Determination of the share of Sr replaced by Ca that sets the band gap of SrSe (rock salt)

This search looks for the share of Sr replaced by Ca that gives SrSe (rock salt) a band gap of 2.151 eV, allowing 0.020 eV. All runs are done in PySCF with LDA. The structures used here come from a prior relaxation with PBEsol. For this search, runs are limited to 0, 25, 75 and 100 %.

Run 1 is made at 75 %. Result: 1.960 eV.

Since the value is too low and its dependence on the setting is not yet known, a second run is made at 100 %. It gives 1.899 eV.

The direction was wrong. A run at 0 %, on the opposite side, gives 2.283 eV.

A straight line through the last two runs reaches the target at about 34 %. The nearest available setting is 25 %, which gives 2.147 eV.

This is within the tolerance of the target, and the search stops after four runs.